## A chosen lattice parameter a for H2C3S2 (P2_1/c), reached by varying the pressure

The target for H2C3S2 (P2_1/c) is a lattice parameter a of 13.480 Å, within 0.040 Å. The setting to find is the pressure, and PET-MAD-S 1.6+D3(BJ) calculations in UPET 0.3.1 are used for it. The available settings are 0, 1.5, 3, 4.5 and 6 GPa, and no others.

At 6 GPa, the result is 12.939 Å.
So far the result is too low. We know that pressure usually shortens the lattice parameters. That points to 3 GPa, which gives 13.243 Å.
A straight line through the last two runs reaches the target at about 0.7 GPa. The nearest available setting is 0 GPa, which gives 13.783 Å.
The linear estimate from the last two runs is about 1.7 GPa. The closest available setting is 1.5 GPa, and it gives 13.453 Å.
Good enough. The search is finished.

Every calculation mentioned above appears below, in running order.

```
pressure (GPa)   a (Å)
6               12.939
3               13.243
0               13.783
1.5             13.453
```